# Searching crystals with the hcp structure for a crystal of given longitudinal speed of sound

I looked for a crystal among 12 crystals with the hcp structure whose longitudinal speed of sound is 6.84 km/s to within 0.10 km/s, computing one at a time with r2SCAN in VASP.

The mean nearest-neighbour distance of every candidate is already known from previous calculations:

```
candidate  mean nearest-neighbour distance (Å)
Ru                                       2.642
Sc                                       3.230
Au                                       2.887
Ag                                       2.904
Al                                       2.820
Pd                                       2.741
Fe                                       2.383
Hf                                       3.119
Os                                       2.678
Co                                       2.461
Zr                                       3.188
Ni                                       2.443
```

Among crystals with the hcp structure, those with a larger mean nearest-neighbour distance have mostly had a lower longitudinal speed of sound in earlier results. That guides which candidate to try. First candidate Zr, result 4.83 km/s. As the value fell short of the target, Al, whose mean nearest-neighbour distance is smaller at 2.820 Å, was calculated next and gave 6.79 km/s. This crystal fits, so the search stops.